We want the biaxial strain in the (001) plane at which the in-plane stress of Co4RuSi10 (I4/mmm) comes to 2.96 GPa, give or take 0.30 GPa, and we are finding it with PBE in VASP 6.6.1. Only -2, -1, +1 and +2 % are open to us as settings for the runs.

Starting from -1 %, we get -1.54 GPa.

Our current value is too low, and more stretching needs more tensile stress. That tells us which side to search, so the next setting was +2 %, giving 2.94 GPa.

That result falls inside the tolerance, which completes the search.